This report tracks a search for the share of Se replaced by S that brings the density of KLiSe (P4/nmm) to 2.805 g/cm³ within 0.040 g/cm³, using PET-OMAD-S in UPET. Only the settings 0, 25, 50, 75 and 100 % are available for runs.

At 25 %, the first run gives 2.716 g/cm³. Too low. One point gives no direction, so the second run is at 50 %, giving 2.508 g/cm³. Wrong direction. We switch to the other side, 0 %, and get 2.911 g/cm³. No setting meets the target. 0 % and 25 % are neighbours and bracket 2.805 g/cm³, yet both miss the tolerance. Closest: 25 %, at 2.716 g/cm³. Linear interpolation places the target near 14 %.